### Finding the pressure at which CoPtO2 (R-3m) reaches a chosen lattice parameter a

The aim is a lattice parameter a of 2.8107 Å for CoPtO2 (R-3m), within 0.0020 Å, by changing the pressure. Each setting was calculated with SevenNet-l3i5, using SevenNet 0.13.0. Since the calculations can only be done at 0, 5, 10 and 15 GPa, the question really comes down to which of these settings gets closest.

The first run, at 0 GPa, gives 2.8534 Å. The current result is too high, and pressure usually shortens the lattice parameters. Putting those two together, the next setting to try was 5 GPa. It gave 2.8367 Å.

If the value changed linearly, the target would be reached near 12.8 GPa. So the next run is at 15 GPa, the nearest setting available, giving 2.8118 Å. That is close enough to 2.8107 Å, so no further runs were needed.